At which pressure does Ga5InAs3P3 (P3m1) have a minimum direct gap of 0.588 eV? A deviation of up to 0.020 eV is accepted. The search uses PBE calculations run in VASP. Runs are possible only at the following settings: 0, 1.5, 3 and 4.5 GPa.

At 0 GPa, the first run gives 0.456 eV. The first run used a setting at one end of the range. Its result was too low. Only settings on one side now remain. The next run uses 1.5 GPa. It gives 0.598 eV. The condition is fulfilled. No further runs are needed. By interpolation, the setting for exactly 0.588 eV is about 1.39 GPa.